### Searching crystals that contain lanthanum for a target longitudinal speed of sound

This section looks for a crystal among 11 crystals that contain lanthanum whose longitudinal speed of sound is 4.604 km/s, within 0.100 km/s. Candidates are calculated one after another with MACE-MPA-0 in MACE 0.3.16.

The table below lists the volume per atom of each candidate, taken from earlier calculations.

| candidate | volume per atom (Å³) |
|---|---|
| NaLaNb2O6 (P4/mmm) | 13.3 |
| LaLuBiAs (R3m) | 29.6 |
| Na2LaLuO4 (I-4m2) | 14.8 |
| La3AlN (Pm-3m) | 25.9 |
| La2Al6AuPt (Cm) | 20.7 |
| LaMg2SbO6 (R-3) | 13.2 |
| La5AlO9 (R3) | 16.0 |
| NaLaZr2O6 (P4/mmm) | 14.4 |
| LaNd (R-3m) | 36.2 |
| La8SeS7O4 (P1) | 23.0 |
| La4ZrSi2O12 (R-3) | 12.0 |

The choice of candidates follows a pattern seen in earlier results for crystals that contain lanthanum: a larger volume per atom mostly comes with a lower longitudinal speed of sound. A first calculation for NaLaZr2O6 yields a longitudinal speed of sound of 7.130 km/s. That is too high, so a crystal with a larger volume per atom comes next: LaLuBiAs, with 29.6 Å³. It gives 3.554 km/s. A linear estimate from the last two results gives a volume per atom of about 25.1 Å³. With 25.9 Å³, La3AlN is the closest of the remaining crystals, and it yields 4.340 km/s. By a linear estimate from the last two results, the target corresponds to a volume per atom of about 24.7 Å³. Among those left, La8SeS7O4 is nearest with 23.0 Å³. It gives 4.608 km/s. Here the search is complete. This is the crystal that matches 4.604 km/s.